The question is which of 10 crystals that contain carbon has a density of 12.219 g/cm³, within 0.200 g/cm³. To answer it, the density is calculated with PBE in VASP, one candidate after the other.

The table below lists the mean atomic mass of each candidate, which is already known.

```
candidate	mean atomic mass (u)
Zr3CN2 (P-3m1)	52
Ta2NbC3 (Immm)	82
NbWMoC3 (P-6m2)	68
ZrHf3C2N2 (P4mm)	85
Hf3Nb5C8 (Amm2)	69
Hf3Al3C5 (P6_3/mmc)	61
Si7C (I-42m)	26
Ta4WMoC6 (P3m1)	90
NbMoCN (Pmn2_1)	54
Hf2TiC2N (I4mm)	74
```

Earlier results for crystals that contain carbon show that those with a higher mean atomic mass mostly have a higher density. This guides the choice of candidates.

1. The first candidate is Hf2TiC2N, and its density comes out as 10.589 g/cm³.
2. The result lies below the target. The next candidate therefore has a higher mean atomic mass: Ta2NbC3, at 82 u, which gives 12.082 g/cm³.

That matches the target of 12.219 g/cm³, so this is the crystal that was sought.